This search looked among 14 crystals of space group R3 for one with a minimum optical phonon frequency of 133 cm⁻¹, within 3 cm⁻¹, calculating one candidate after another with MACE-MPA-0 in MACE.

Values of the bulk modulus from earlier calculations are given below for all candidates.

| candidate | bulk modulus (GPa) |
|---|---|
| NaLiNbSbS6 | 25.77 |
| TiMn3O6 | 162.26 |
| Al3InO6 | 202.41 |
| GaFe3O6 | 153.51 |
| In5BN6 | 119.95 |
| LaRu2SbO6 | 134.98 |
| FeNi2PO6 | 210.37 |
| Fe3MoGe4 | 110.77 |
| Ti2ZnCdO6 | 157.01 |
| ScAl2InS6 | 85.82 |
| Hf2InCuO6 | 140.29 |
| In3BiO6 | 131.97 |
| TiBe2GeO6 | 73.39 |
| Ru4Si3Pb | 151.67 |

Among crystals of space group R3, earlier results had shown that the minimum optical phonon frequency was mostly higher where the bulk modulus was higher. The candidates were picked with this in mind.

The first candidate was In5BN6, with a minimum optical phonon frequency of 84 cm⁻¹. The result was too low. Next came FeNi2PO6, with a higher bulk modulus of 210.37 GPa, which gave 169 cm⁻¹. A straight line through the last two results put the target at a bulk modulus of about 172.07 GPa. Of the candidates left, TiMn3O6 came nearest, at 162.26 GPa, and gave 133 cm⁻¹. The crystal sought had been found, after three runs.